What we want is the biaxial strain in the (100) plane at which Na2CuF4 (P2_1/c) has an in-plane stress of -0.675 GPa, give or take 0.100 GPa. To find it, we run PET-OMat-S calculations in UPET 0.3.1. Our options for the calculation are -1.5, -0.75, +0.75 and +1.5 %. Any answer has to be one of these.

We start at -1.5 % and get -1.281 GPa. We are too low at this point. The physics helps here: more stretching needs more tensile stress. So we move to -0.75 %, and that gives -0.633 GPa.

Here the result is inside the tolerance, and the search is done after two runs. If we interpolate between the runs, we'd hit exactly -0.675 GPa at roughly -0.799 %.